Searching crystals of two elements for a chosen mean nearest-neighbour distance

We look for a mean nearest-neighbour distance of 3.0573 Å, within 0.0500 Å, among 15 crystals of two elements. Each candidate is calculated separately. The method is MACE-MPA-0, the program MACE.

The known values of the mean atomic mass are these:

```
candidate,structure,mean atomic mass (u)
AuBi2,fluorite,204.98
ZrAl,P4/mmm,59.10
GeO2,C222_1,34.88
Si7Pb,Pm,50.47
GaAs,zinc blende,72.32
SrPb3,Cu3Au type,177.30
Pt2W,I4/mmm,191.33
CoW3,Fm-3m,152.61
Al7Rh,Pmmm,36.47
Ni2B,antifluorite,42.73
TaP,P6_3/mmc,105.96
P2O5,Fdd2,20.28
PbSe2,I4/mcm,121.71
TaW,Amm2,182.39
AuW,CsCl type,190.41
```

Earlier results hold a useful hint for crystals of two elements. Those with a higher mean atomic mass tend to have a larger mean nearest-neighbour distance. So the mean atomic mass guides the search.

We start with TaW. The result is 2.7602 Å. This is too low. So we pick a crystal with a higher mean atomic mass: AuBi2, with 204.98 u. It gives 3.0574 Å. So this is the crystal we were looking for.